Our question concerns Mn3Fe3GeSn (P-6m2): what pressure brings its volume per atom to 12.38 Å³, give or take 0.05 Å³? To find out, we run CHGNet 0.3.0 calculations in the chgnet package. For this task, the runs have been set up at 0, 2.5, 5 and 10 GPa and at no other settings.

The first calculation, at 0 GPa, yields 12.83 Å³. Our current result is too high, and we know that pressure lowers the volume per atom. This tells us which side of the range to search, and the next run, with 5 GPa, gives 12.22 Å³. Because the target falls between the results for 0 GPa and 5 GPa, we move to 2.5 GPa, between these two settings, and get 12.47 Å³. The search ends without a match. The neighbouring settings 2.5 GPa and 5 GPa give results on either side of the target of 12.38 Å³, but neither falls within the tolerance. The closer of the two is 2.5 GPa, with 12.47 Å³, and a straight line between the two results would reach the target at about 3.4 GPa.

The following table gathers the runs just described, keeping the order in which they were done.

```
pressure (GPa)  volume per atom (Å³)
0                              12.83
5                              12.22
2.5                            12.47
```